The task was to find, among 10 films that contain sulfur, one whose electron affinity was 3.83 eV within 0.03 eV. Candidates were calculated one at a time with PW91 in SIESTA. The geometries used here came from an earlier relaxation with PBEsol.

Values of band gap for all candidates were already available from earlier calculations:

\begin{tabular}{lrrr}
\hline
candidate & crystal structure & film & band gap (eV) \\
\hline
Pb2P2S7(001) & C2 & 7.3 Å & 2.064 \\
Li2LuBiS4(010) & C2/m & 9.6 Å & 1.139 \\
Cu2GeS3(010) & Cc & 16.7 Å & 0.540 \\
Pb5TeSeS3(11-20) & R3m & 6.4 Å & 0.616 \\
HfSO(001) & P2\_13 & 5.7 Å & 2.626 \\
MgZnCd2S4(11-20) & P3m1 & 4.0 Å & 3.076 \\
Mg2Zn3Se2S3(11-20) & R3m & 7.9 Å & 2.915 \\
Mg3HgTe3S(11-20) & P3m1 & 11.1 Å & 1.787 \\
Cd5SeS4(11-20) & R3m & 4.2 Å & 2.326 \\
Li3PS4(100) & I-42m & 8.3 Å & 2.093 \\
\hline
\end{tabular}

The choice was guided by earlier results for films that contain sulfur: a larger band gap mostly went with a smaller electron affinity.

We started with Pb2P2S7(001), which gave 3.71 eV. The value fell short of the target, so we moved to a smaller band gap and took Mg3HgTe3S(11-20) (1.787 eV), which gave 3.49 eV. The step to Mg3HgTe3S(11-20) led away from the target, against expectation, so the band gap did not tell the whole story. The search continued. Since the result was too low, we chose Li2LuBiS4(010), with a smaller band gap of 1.139 eV. It gave 3.67 eV. The linear estimate pointed to a band gap of about 0.563 eV. Among the remaining candidates, Cu2GeS3(010) was nearest with 0.540 eV, and it gave 4.59 eV. This was too high, so the next candidate had a larger band gap: Pb5TeSeS3(11-20), at 0.616 eV. It gave 3.81 eV. It met the target of 3.83 eV, so no further crystals were examined.